Target: a band gap of 7.324 eV, with a tolerance of 0.200 eV, from a pool of 15 crystals of space group I-42d. We calculate candidates one by one with PBE in Quantum ESPRESSO 7.5. The mean atomic mass of each candidate is already known and listed here.

```
candidate,mean atomic mass (u)
CrS2,38.71
SnS2,60.94
LiCuH2,18.13
HfSi2N4,41.53
GaCuSe2,72.80
LiBO2,12.44
InCuSe2,84.08
MnCdTe2,105.64
ZnCl2,45.43
LaY3Al8,51.79
SiS2,30.74
ZrSi2N4,29.06
GeS2,45.58
In2AsP,83.88
La4PbSb2,143.77
```

In earlier results for crystals of space group I-42d, the band gap was mostly smaller where the mean atomic mass was higher. This tells us which candidate to try next.

The first calculation, for MnCdTe2, gives a band gap of 1.390 eV.

Below the target, so a lower mean atomic mass is next: LiBO2 with 12.44 u. Result: 7.366 eV.

That is close enough to 7.324 eV. This crystal is the answer, and the search took two runs.